For Al2Ga2B3As7 (I-4m2), we seek the pressure at which the mean nearest-neighbour distance comes to 2.213 Å within 0.003 Å, using PBEsol calculations in VASP. Calculations are available only at 0, 2.5, 5 and 10 GPa, so the answer must be chosen from these settings.

The first run, at 10 GPa, gives 2.181 Å. Because pressure usually brings the atoms closer together, a value that is too low calls for a move to 5 GPa. That setting gives 2.211 Å. This meets the target of 2.213 Å within the tolerance, and no further runs are needed.